Dependence of the minimum direct gap of GaAlP2 (Cm) on strain along [010] under uniaxial stress

To locate the strain along [010] under uniaxial stress that brings the minimum direct gap of GaAlP2 (Cm) to 1.38 eV (tolerance 0.01 eV), we carried out a series of PBEsol+D3 calculations with SIESTA. Calculations are available only at the following settings: -1.2, 0, +1.2 and +2.4 %.

An initial calculation at 0 % yields 1.63 eV. This is too high, and since the direction of change is not yet known, a second run was made at +1.2 %. It gives 1.51 eV. From a linear estimate based on the last two runs, the target should be reached near +2.5 %. The run at +2.4 %, the nearest available setting, gives 1.38 eV. This agrees with the target of 1.38 eV within the tolerance, and the search ends after three runs.